Which of 14 films that contain titanium has a density of states near the Fermi level of 0.754 states/eV per atom, within 0.030 states/eV per atom? To answer this, PBE calculations are run in VASP on one candidate after another.

The mean nearest-neighbour distance of each candidate, known from earlier calculations, is listed in the table below.

```
candidate        crystal structure                     film  mean nearest-neighbour distance (Å)
ZrHfTiN3(010)                 Imm2                    9.0 Å                               2.1453
Ti4Ag(10-10)                     –  13 Å, Ag at the surface                               2.8402
TiTaNbC3(010)                 Imm2                    6.7 Å                               2.1471
TiTaMo2(010)                     –   9 Å, Ti at the surface                               2.7159
TiCuSn(10-10)               P6_3mc                    7.7 Å                               2.6811
ZrTiN2(110)                 P4/mmm                    4.5 Å                               2.1218
Ti3CN2(10-10)                P-3m1                   10.5 Å                               2.0214
Ti2SiGe(110)                     –   7 Å, Ge at the surface                               2.5194
HfTi3N4(010)                  C2/m                    6.1 Å                               2.0230
TiIrSi2(010)                Pmc2_1                    4.7 Å                               2.4424
TiMo(001)                   P2_1/m                   10.1 Å                               2.5676
Ti2Ni2SiGe(100)             Pmn2_1                    7.4 Å                               2.3852
TiAl3(100)                  I4/mmm                    9.6 Å                               2.7218
ZrTi4N5(001)                  Immm                   15.3 Å                               2.0835
```

Earlier results for films that contain titanium indicate that a larger mean nearest-neighbour distance mostly goes together with a higher density of states near the Fermi level. The choice of candidates was based on this.

The first candidate is TiCuSn(10-10), and its density of states near the Fermi level comes out as 0.907 states/eV per atom. This is too high, so a crystal with a smaller mean nearest-neighbour distance is tried next: TiMo(001), whose mean nearest-neighbour distance is 2.5676 Å. It gives 1.334 states/eV per atom. With TiMo(001), the result moved in the direction opposite to the one suggested by the mean nearest-neighbour distance. The rule of thumb is thus only approximate, and the search proceeds. Since the result lies above the target, the next candidate should have a smaller mean nearest-neighbour distance. This is HfTi3N4(010), with 2.0230 Å, and its calculation gives 0.511 states/eV per atom. A straight line through the last two results puts the target at a mean nearest-neighbour distance of about 2.1838 Å. Of the remaining candidates, TiTaNbC3(010) comes nearest, with 2.1471 Å, and it gives 0.270 states/eV per atom. Against the rule of thumb, TiTaNbC3(010) lies further from the target than the previous candidate. Evidently the mean nearest-neighbour distance is not all that counts, and further candidates are considered. Since the result lies below the target, the next candidate should have a larger mean nearest-neighbour distance. This is Ti2SiGe(110), with 2.5194 Å, and its calculation gives 0.865 states/eV per atom. By a linear estimate from the last two runs, the target lies at a mean nearest-neighbour distance of about 2.4499 Å. The calculation for the nearest remaining candidate, TiIrSi2(010) with 2.4424 Å, gives 0.741 states/eV per atom. The result agrees with the target of 0.754 states/eV per atom within the tolerance, and the search among the crystals ends here.